The pressure is varied until the lattice parameter a of Mn3Sn (P6_3/mmc) equals 5.398 Å to within 0.003 Å. Each run is a calculation with rVV10 in the unnamed code. Calculations are available only at the following settings: 0, 2, 4 and 6 GPa.

An initial calculation at 2 GPa yields 5.442 Å. At this stage the result is too high. It is known that pressure usually shortens the lattice parameters. The search therefore moves to 4 GPa, where the calculated value is 5.419 Å. Fitting a straight line to the two most recent runs gives an estimate of about 5.8 GPa. The nearest setting that can be used is 6 GPa, where the result is 5.398 Å. The deviation from 5.398 Å is within the tolerance. The search is therefore complete after three runs.